**Films with (10-10) faces: screening for a target surface energy**

This entry records a search among 9 films with (10-10) faces for one with a surface energy of 2.35 J/m², to within 0.05 J/m². Candidates are calculated one after another using PET-OMat-S in UPET. The mean nearest-neighbour distance of each candidate is known from earlier calculations and is listed below.

```
candidate       crystal structure    film  mean nearest-neighbour distance (Å)
ZrTi2(10-10)               P6/mmm  16.1 Å                               2.7834
TiCuSn(10-10)              P6_3mc  15.3 Å                               2.6506
Hf2NbN3(10-10)              P-3m1  11.0 Å                               2.1443
MnAl2Si(10-10)           P6_3/mmc  10.3 Å                               2.4587
Ta2NbC3(10-10)              P-3m1  10.9 Å                               2.1249
Mg2CdO3(10-10)              P-3m1  10.8 Å                               2.0480
CoPd(10-10)                  R-3m   4.6 Å                               2.4268
RuRe(10-10)                  R-3m   5.5 Å                               2.6031
TiCrP(10-10)                P-62m  22.0 Å                               2.3960
```

For films with (10-10) faces, previous results indicate that the surface energy is mostly lower when the mean nearest-neighbour distance is larger. This is used to order the candidates.

For Ta2NbC3(10-10), the first candidate, the calculation gave 3.04 J/m². The value lies above the target. The next calculation was for MnAl2Si(10-10), which has a larger mean nearest-neighbour distance (2.4587 Å), and the result was 1.97 J/m². The straight line through the two latest results met the target at a mean nearest-neighbour distance of about 2.3402 Å, and TiCrP(10-10), at 2.3960 Å, was the nearest candidate left. It gave 2.36 J/m². This identifies the crystal in question, and no further candidates were examined.